Crystals of four elements: screening for a given volume per atom

Goal: find which of 9 crystals of four elements comes to a volume per atom of 26.3 Å³, within 0.6 Å³. I ran r2SCAN in VASP, one candidate after another. The candidates, with their known mean atomic mass:

<table>
<tr><th>candidate</th><th>structure</th><th>mean atomic mass (u)</th></tr>
<tr><td>LaTaPb2O6</td><td>P4/mmm</td><td>83.03</td></tr>
<tr><td>YSc3Al2N6</td><td>Pmm2</td><td>30.15</td></tr>
<tr><td>AlIn5As3P3</td><td>Cm</td><td>76.56</td></tr>
<tr><td>Zn3TlAs2P</td><td>P-6m2</td><td>83.05</td></tr>
<tr><td>ZnAlSbTe</td><td>R3m</td><td>85.43</td></tr>
<tr><td>KLaSn2O6</td><td>I-42m</td><td>51.14</td></tr>
<tr><td>LaSc2AlO6</td><td>R3</td><td>35.18</td></tr>
<tr><td>Hf2Ti2CN3</td><td>R-3m</td><td>63.34</td></tr>
<tr><td>CuAg3Ge2S6</td><td>P1</td><td>60.40</td></tr>
</table>

For crystals of four elements, earlier results point to a pattern: a higher mean atomic mass usually comes with a larger volume per atom. That is what I went by here.

The first candidate is CuAg3Ge2S6, and its volume per atom comes out as 21.1 Å³. To bring the value up I chose AlIn5As3P3, with a higher mean atomic mass (76.56 u). It gives 26.1 Å³. This is the crystal I was looking for, so the search ends here.